We look for the pressure that brings the lattice parameter b of Zr2HfTiO8 (Pmm2) to 7.05 Å (tolerance 0.01 Å), calculating with SevenNet-l3i5+D3(BJ) in SevenNet. Keep in mind that runs are restricted to 0, 2.5, 5 and 10 GPa.

The search begins at 2.5 GPa, with a result of 7.08 Å.
We are too high at the moment. Since pressure usually shortens the lattice parameters, 5 GPa is the sensible next step. It comes out at 7.05 Å.
Close enough to the target of 7.05 Å. The search ends after two runs.